We want the biaxial strain in the (010) plane at which Ta2Nb2AsP3 (Cm) has an in-plane stress of -8.30 GPa, to within 0.80 GPa. The runs use PBEsol in VASP 6.6.1. The available settings are -2.4, -1.2, +1.2 and +2.4 %. There are no runs at any other setting.

We start at -1.2 %. That gives -4.07 GPa. We know that more stretching needs more tensile stress. With the current value too high, that points to -2.4 %, and the run there gives -8.40 GPa.

That meets the target of -8.30 GPa within the tolerance, which ends the search. Between the runs, interpolation puts exactly -8.30 GPa at roughly -2.37 %.